### What biaxial strain in the (0001) plane brings the minimum direct gap of ZrHfTiPb3O9 (P3m1) to a target value

Using PBEsol in VASP 6.6.1, I searched for the biaxial strain in the (0001) plane at which ZrHfTiPb3O9 (P3m1) has a minimum direct gap of 2.841 eV, within 0.009 eV. Keep in mind that calculations could only be done for -1, 0, +1 and +2 %.

The first run, at 0 %, gives 2.793 eV. That is too low, and one run doesn't show which way to go, so the second run is at -1 %. It gives 2.846 eV. That is within tolerance of the target, so the search stops here. Between the runs, an interpolation puts exactly 2.841 eV at roughly -0.91 %.